### The band gap as a criterion for choosing among crystals of space group R-3m that contain chlorine

This section searches 10 crystals of space group R-3m that contain chlorine for a band gap of 2.98 eV, with a tolerance of 0.20 eV. The calculations use r2SCAN in VASP and proceed candidate by candidate.

The volume per atom of each candidate has been calculated before. The table that follows reports these results.

| candidate | volume per atom (Å³) |
|---|---|
| KAgCl2 | 25.4 |
| CsCl | 43.2 |
| Rb2ClF | 28.5 |
| K2ICl | 37.4 |
| Rb2BrCl | 38.7 |
| Ag2BrCl | 22.8 |
| Rb2ICl | 42.8 |
| Na2ICl | 27.7 |
| Ag2ClF | 17.4 |
| CsPbCl3 | 36.2 |

For crystals of space group R-3m that contain chlorine, previous results link the two properties. A larger volume per atom usually comes with a larger band gap. This guides the choice.

1. For Ag2BrCl, the first candidate, the calculation yields 1.28 eV.
2. Since the value is too low, the next candidate should have a larger volume per atom. For Na2ICl (27.7 Å³), the result is 3.88 eV.
3. By a linear estimate from the last two results, the target corresponds to a volume per atom near 26.0 Å³. The closest remaining candidate is KAgCl2 (25.4 Å³), which yields 3.08 eV.

The tolerance is satisfied. The search ends with this crystal.